**The effective hole mass across crystals of four elements and the search for a target value**

Which of 11 crystals of four elements reaches an effective hole mass of 0.449 mₑ within 0.080 mₑ? We answer this by calculating each candidate in turn with r2SCAN+rVV10 in the unnamed code. The following table collects the minimum direct gap of the candidates, taken from earlier calculations.

| candidate | structure | minimum direct gap (eV) |
|---|---|---|
| La2BeSb2Te | P-6m2 | 1.1 |
| TiZn2PbO6 | R3 | 2.2 |
| AlGaSbAs | R3m | 0.9 |
| Ga4SbAsP2 | I-42m | 1.0 |
| BaCaTi2O6 | P4mm | 2.7 |
| CaHf2PbO6 | Imm2 | 3.9 |
| Ba2SrTi3O9 | P-3m1 | 2.4 |
| SiSnPb2P4 | I-4 | 0.6 |
| ScPbAsBr2 | P-6m2 | 1.3 |
| Li2NbBiO6 | R3 | 2.1 |
| ZrSn2Pb3O9 | Pmm2 | 2.8 |

The search draws on earlier results for crystals of four elements, in which the effective hole mass is mostly larger where the minimum direct gap is larger.

We begin with TiZn2PbO6, which gives 2.428 mₑ. Since the value lies above the target, we choose a smaller minimum direct gap and calculate AlGaSbAs (0.9 eV), which gives 0.151 mₑ. From a linear estimate, the target lies at a minimum direct gap of about 1.1 eV. Among the candidates left, La2BeSb2Te is closest with 1.1 eV, giving 0.457 mₑ. This crystal is the one the search looks for, so it ends here.